The aim is to find the pressure at which the change in volume per atom of MgAg (CsCl type) equals −12.8 % to within 0.5 %. Calculations were performed with PBE in Quantum ESPRESSO 7.5. The computed settings are restricted to 4, 8, 12 and 16 GPa.

A first run was made at 16 GPa. It gives −15.4 %. An end setting was used first and its value is too low. Only one side is left to search, and 8 GPa comes next, with −9.4 %.

A straight line through the last two runs reaches the target at about 12.5 GPa. The nearest available setting is 12 GPa, which gives −12.6 %. With this result inside the tolerance, the search is complete. It required three runs.